**Searching crystals that contain cobalt for a target longitudinal speed of sound**

Using HSE06 in the unnamed code, I calculate the longitudinal speed of sound of 11 crystals that contain cobalt one at a time until one gives 4.07 km/s within 0.10 km/s.

I list below the volume per atom of each candidate, as known from earlier calculations.

```
candidate              volume per atom (Å³)
CoPtSi (half-Heusler)                  13.4
Ti3Co4Pt (R-3m)                        12.5
Al8CoNi3 (Pm-3m)                       14.9
In4CoPd (P4/mmm)                       20.6
Co3Pt (Cu3Au type)                     12.7
Al2Co (antifluorite)                   14.6
CoGe2 (I4/mmm)                         13.7
In2Co (P4/mmm)                         19.0
Al4Co2CuRu (I4/mmm)                    12.1
V6CoRh (Pm-3)                          12.6
Ti2Co3Ir3 (R-3m)                       12.8
```

For crystals that contain cobalt, a larger volume per atom has mostly gone with a lower longitudinal speed of sound in earlier results, and this guided my choice. My first calculation is for CoGe2 and gives 4.85 km/s. Since the value is above the target, I choose Al8CoNi3, whose volume per atom is larger at 14.9 Å³. Its result is 6.68 km/s. The result for Al8CoNi3 moved away from the target, against the rule of thumb, so the volume per atom is not all that counts. I continue the search. To bring the value down, I pick In4CoPd, with a larger volume per atom (20.6 Å³), and get 4.07 km/s. With this result, the search is complete. This is the crystal I was after.